Among 13 sheets that contain hafnium, we look for one whose minimum direct gap equals 0.627 eV within 0.040 eV. VASP calculates the minimum direct gap at the PBE+D3(BJ) level for one candidate at a time. Earlier calculations supply the mean nearest-neighbour distance for every candidate. The table collects these values.

| candidate | form | mean nearest-neighbour distance (Å) |
|---|---|---|
| HfPtSe3S | 4 layers | 2.51 |
| ZrHfS4 | single layer | 2.54 |
| HfSn3Se8 | single layer | 2.71 |
| ZrHf3Se7S | single layer | 2.63 |
| HfIN | single layer | 2.44 |
| ZrHf2Se3S3 | 3 layers | 2.58 |
| ZrHf3S8 | single layer | 2.54 |
| HfPtSe2S2 | single layer | 2.48 |
| ZrHf2TiBr4N4 | single layer | 2.27 |
| Hf4TiS10 | single layer | 2.50 |
| ZrHf4S10 | 2 layers | 2.54 |
| ZrHfSe3S | single layer | 2.61 |
| Hf4Se5S3 | 2 layers | 2.58 |

Earlier results show a trend within sheets that contain hafnium. A larger mean nearest-neighbour distance mostly comes with a smaller minimum direct gap, which points to the next candidate.

We start with HfSn3Se8, which gives 0.308 eV. Too low. The next choice is ZrHf3Se7S, with a smaller mean nearest-neighbour distance of 2.63 Å, and it returns 0.492 eV. The value undershoots, so we select ZrHfSe3S, whose mean nearest-neighbour distance of 2.61 Å is smaller. This gives 0.546 eV. Below target. Next comes ZrHf2Se3S3, with a smaller mean nearest-neighbour distance (2.58 Å), and the result is 0.649 eV. The result lies within the tolerance, so this is the crystal we look for, found after four runs.